Out of 14 crystals of space group Cm, we look for one with a maximum zone-centre phonon frequency without LO shift of 522 cm⁻¹, within 20 cm⁻¹, and compute the maximum zone-centre phonon frequency without LO shift one candidate at a time with MACE-MPA-0 in MACE.

The table below collects the mean nearest-neighbour distance of each candidate, as earlier calculations give it.

```
candidate,mean nearest-neighbour distance (Å)
MgSn5O6,2.14
GaIn3As4,2.59
CoNi2PdSi8,2.34
ZnSn5O6,2.14
Ge7C,2.24
La4S5O,2.68
Co5Ru3Si8,2.34
TaSi5SnC5,1.93
GaInBiAs,2.64
Al5BP3N3,1.96
Hf2Ta3MoC6,2.21
Ga3BAs3N,2.07
HfSi2GePb2N8,1.93
ScAl4Ga3N8,1.92
```

Here the mean nearest-neighbour distance helps us. For crystals of space group Cm, earlier results show that a larger mean nearest-neighbour distance mostly means a lower maximum zone-centre phonon frequency without LO shift, so we pick candidates accordingly. We begin with HfSi2GePb2N8 and get 743 cm⁻¹. The result is above the target, so we go for a larger mean nearest-neighbour distance. With Ge7C, at 2.24 Å, we get 459 cm⁻¹. Since we're below the target, we try MgSn5O6, with its smaller mean nearest-neighbour distance of 2.14 Å. It gives 510 cm⁻¹. That is the one we want, so we stop the search after three runs.